Calculations with PET-OMAD-S, run in UPET 0.3.1, are used to find the biaxial strain in the (0001) plane that brings the volume per atom of In2PN (R3m) to 20.705 Å³, allowing 0.040 Å³ either way. Any answer has to come from a short list, since runs are available at -1, 0, +1 and +2 % and nowhere in between.

Starting at 0 %, we obtain 20.123 Å³. At this point the value is too low. It is well established that stretching a crystal usually gives it more volume, so +1 % is the sensible next step. It gives 20.399 Å³. The linear estimate from the two latest runs is about +2.1 %. Running at +2 %, the nearest possible setting, gives 20.678 Å³. Close enough to the target of 20.705 Å³, that result ends the search.